The question here is which biaxial strain in the (001) plane brings the product of resistivity and mean free path of MoSi2 (I4/mmm) to 46.6 ×10⁻¹⁶ Ω m², within 0.9 ×10⁻¹⁶ Ω m². I ran PBEsol in VASP to find it. The available runs cover -2.4, -1.2, 0, +1.2 and +2.4 % and nothing in between.

I start at 0 % and get 51.8 ×10⁻¹⁶ Ω m². Since the result is too high and one point gives no direction, I add a run at +1.2 %. It gives 56.6 ×10⁻¹⁶ Ω m².

Drawing a straight line through the last two results puts the target at about -1.3 %. At -1.2 %, the nearest setting I can use, the result is 46.7 ×10⁻¹⁶ Ω m². That is close enough, so no further runs were needed.